Calculations with PBEsol, done in VASP, are used to find the pressure at which the lattice parameter b of TaNb2AsO10 (Pm) comes to 3.6905 Å, within a tolerance of 0.0050 Å. For reference, the available settings are 0, 4, 8, 12 and 16 GPa, and no others.

The first run, at 0 GPa, gives 3.7718 Å.

A value that is too high calls for a change of setting, and pressure usually shortens the lattice parameters. The next choice is 4 GPa, with a result of 3.7420 Å.

A straight line through the last two runs reaches the target at about 10.9 GPa. The nearest available setting is 12 GPa, which gives 3.6878 Å.

That is close enough to the target of 3.6905 Å, and the search stops here.